Selecting from crystals of space group Pmm2 by minimum direct gap

This search goes through 14 crystals of space group Pmm2 to find a minimum direct gap of 1.729 eV, within 0.080 eV. One candidate is calculated at a time, using PBEsol in GPAW 26.7.0. Earlier calculations give the formation energy for each candidate, as listed below.

```
candidate   formation energy (eV/atom)
TiPbBi2O6                        -1.65
Zr3HfSe8                         -1.09
Sr3SbP                           -0.84
NbSn2BiO6                        -1.65
ZnPbSeS                          -0.41
GaInAsP                          -0.26
Cd4Te3S                          -0.42
Ta2NbSbO10                       -2.38
Sc2SnPbO6                        -2.05
Ba2TaBiO6                        -2.46
K2TaNbO6                         -2.67
YAgSO                            -1.68
HfTi2SiO8                        -3.03
Mg2ZrGeO6                        -2.39
```

Among crystals of space group Pmm2, a higher formation energy mostly goes with a smaller minimum direct gap, according to earlier results. The search uses this as a guide. The first candidate is TiPbBi2O6. Its minimum direct gap comes out as 1.525 eV. Since the value is too low, Sc2SnPbO6 is chosen next for its lower formation energy, -2.05 eV/atom. It gives 1.270 eV. The rule of thumb fails for Sc2SnPbO6, whose result moved away from the target. The formation energy is only part of the picture. The search goes on. Since the value is too low, Ba2TaBiO6 is chosen next for its lower formation energy, -2.46 eV/atom. It gives 2.219 eV. Joining the last two results by a straight line suggests a formation energy of about -2.25 eV/atom. Ta2NbSbO10, at -2.38 eV/atom, is the nearest remaining candidate and gives 1.743 eV. That settles it: this is the crystal that was looked for.